Calculations with PBE+D3(BJ), carried out in the unnamed code, are used to find the biaxial strain in the (10-10) plane at which WS2 (R3m) has a density of 7.64 g/cm³, to within 0.03 g/cm³. At settings other than -2, -1, 0, +1 and +2 %, no runs could be done.

The search begins at 0 %, where the result is 7.89 g/cm³. The current result is too high, and stretching a crystal usually lowers its density. This fixes the side on which the next setting is chosen. At +1 % the calculation gives 7.76 g/cm³. Drawing a straight line through the two most recent results gives an estimate of about +1.9 %. At the nearest available setting, +2 %, the value is 7.63 g/cm³. The deviation from the target is now within the tolerance, and the search is concluded.